## Band gap of AlAs (wurtzite) as a function of thickness of a film with (10-10) faces

We asked at which thickness of a film with (10-10) faces the band gap of AlAs (wurtzite) reaches 1.61 eV, to within 0.02 eV, and answered this with PBE+D3(BJ) calculations in PySCF. All structures were taken from an earlier relaxation with PBE. Only the settings 3.5, 7, 10.5 and 14 Å are accessible in these calculations.

The first run, at 3.5 Å, gives 2.54 eV. Because the first run was made at an extreme setting and its value came out too high, the search can move in one direction only. With 7 Å, the result is 1.66 eV.

Moving in the same direction, but further, to 10.5 Å, gives 1.61 eV. With this, the target of 1.61 eV is met within the tolerance, and the search is finished after three runs.